For TaNbV2Si4 (Pmmm), I look for the pressure at which the density comes to 7.1 g/cm³, within 0.1 g/cm³, using WC in SIESTA. I can run the calculations at 0, 4, 8 and 16 GPa and at no other settings.

The first run, at 16 GPa, gives 7.7 g/cm³. The value so far is too high. Since pressure raises the density, I move to 4 GPa, which gives 7.3 g/cm³. A straight line through the last two results points to about −2.0 GPa. I run 0 GPa, the closest setting available, and it gives 7.1 g/cm³. That result is close enough to 7.1 g/cm³, and the search ends after three runs.